At which pressure does the density of BaAl2PbO6 (R32) come to 7.28 g/cm³, within a tolerance of 0.03 g/cm³? Calculations with PBE, carried out in VASP 6.6.1, are used to answer this. Runs were possible at 0, 3, 6 and 12 GPa only, and the discussion below is confined to these settings.

The search begins at 0 GPa, where the result is 7.02 g/cm³. At 3 GPa, the calculation gives 7.16 g/cm³. This setting was selected because the preceding value was too low and because pressure raises the density.

Drawing a straight line through the two most recent results, the target would be met at approximately 5.6 GPa. The calculation is therefore made at 6 GPa, the nearest available setting, and gives 7.30 g/cm³. The result agrees with the target of 7.28 g/cm³ to within the tolerance, so no further runs are required.

All calculations discussed in this section are summarised below in chronological order.

```
pressure (GPa)  density (g/cm³)
0                          7.02
3                          7.16
6                          7.30
```